# Search over pressure for a chosen volume per atom of LuAl2BiO6 (Fm-3m)

Calculations with MACE-MPA-0 in MACE are used to find the pressure at which LuAl2BiO6 (Fm-3m) has a volume per atom of 10.18 Å³, within 0.02 Å³. The set of permitted settings is limited to 0, 3, 6 and 9 GPa.

The initial run is made at 3 GPa and gives 10.32 Å³. The current value is too high. Since pressure lowers the volume per atom, the next run uses 9 GPa, which gives 10.05 Å³. From the last two runs, a linear estimate places the target at about 6.1 GPa. At 6 GPa, the nearest setting available, the result is 10.18 Å³. The result matches the target 10.18 Å³ within the tolerance, so no further runs are needed.

All runs from the steps above are collected in the following table in chronological order.

| pressure (GPa) | volume per atom (Å³) |
|---|---|
| 3 | 10.32 |
| 9 | 10.05 |
| 6 | 10.18 |